Biaxial strain in the (10-10) plane required for a target density of Si3Sn2C5 (R3m)

Target: a density of 4.957 g/cm³ for Si3Sn2C5 (R3m), within 0.010 g/cm³, set by biaxial strain in the (10-10) plane. Runs use MACE-MPA-0 in MACE. Calculations are available only at 0, +1, +2 and +3 %.

The first run, at +2 %, gives 4.824 g/cm³. The current value is too low. It is known that stretching a crystal usually lowers its density, so the search moves to 0 % and obtains 4.956 g/cm³. The target of 4.957 g/cm³ is met at 0 % with 4.956 g/cm³, after two runs.